We search 15 crystals of two elements for a mean nearest-neighbour distance of 1.8747 Å, within 0.0200 Å, calculating one candidate at a time with OFR2 in VASP.

We already know the mean atomic mass of every candidate, so we list it here:

```
candidate             mean atomic mass (u)
Au3Pt2 (R-3m)                        196.2
ScN (WC type)                         29.5
Cu3Ge (I4/mmm)                        65.8
Ni3Ru (Cu3Au type)                    69.3
BiTe (zinc blende)                   168.3
CoPt7 (Fm-3m)                        178.1
NbAl3 (Cu3Au type)                    43.5
La2O3 (P-3m1)                         65.2
TiAl3 (Cu3Au type)                    32.2
Zn2Si (antifluorite)                  52.9
InN (WC type)                         64.4
Na2O (rutile)                         20.7
InFe (P6/mmm)                         85.3
Li2O (rutile)                         10.0
Ti7Ir (Pm-3)                          65.9
```

If we look at earlier results for crystals of two elements, a higher mean atomic mass mostly comes with a larger mean nearest-neighbour distance. We choose the next candidate with that in mind. We start with Au3Pt2, and its mean nearest-neighbour distance comes out at 2.8264 Å. The result is above the target, so we go for a lower mean atomic mass. With Na2O, at 20.7 u, we get 2.2612 Å. Too high. We move to a lower mean atomic mass and take Li2O, whose mean atomic mass is 10.0 u. It gives 1.8815 Å. That is the one we want, so we stop the search after three runs.